At which biaxial strain in the (0001) plane does the volume per atom of ZnSe (wurtzite) come to 22.933 Å³, within 0.050 Å³? Calculations with Stillinger-Weber in LAMMPS answer this. The data set covers -1, 0, +1 and +2 % and no intermediate settings.

The search opens with a run at 0 %, which gives 22.773 Å³.
It is known that stretching a crystal usually gives it more volume. With the current value too low, the next setting is +2 %, and it gives 23.301 Å³.
A linear estimate from the previous two runs gives about +0.6 %. Next comes +1 %, the nearest available setting, with 23.038 Å³.
No setting meets the tolerance. The target of 22.933 Å³ lies between the results for 0 % and +1 %, which are neighbouring settings, but neither is close enough. The closer one is +1 %, with 23.038 Å³. A straight line between the two results reaches the target at about +0.6 %.

For reference, the runs described above appear in the following table in the sequence in which they were performed.

```
strain (%)  volume per atom (Å³)
0                         22.773
2                         23.301
1                         23.038
```